For ZrS2 (single layer), we want the biaxial strain in its plane at which its film height equals 2.896 Å within 0.005 Å. Runs with LDA in GPAW 26.7.0 settle this. Calculations were possible only at -1.5, -0.75, 0, +0.75 and +1.5 %.

The first run, at 0 %, gives 2.880 Å. This is too low, but a single point does not show the direction, so we make a second run at −0.75 %. The result is 2.906 Å. The results for −0.75 % and 0 %, two neighbouring settings, bracket the target of 2.896 Å, but each lies outside the tolerance. The nearest is the one for −0.75 %, which gives 2.906 Å. A straight line between the two results crosses the target at about −0.46 %.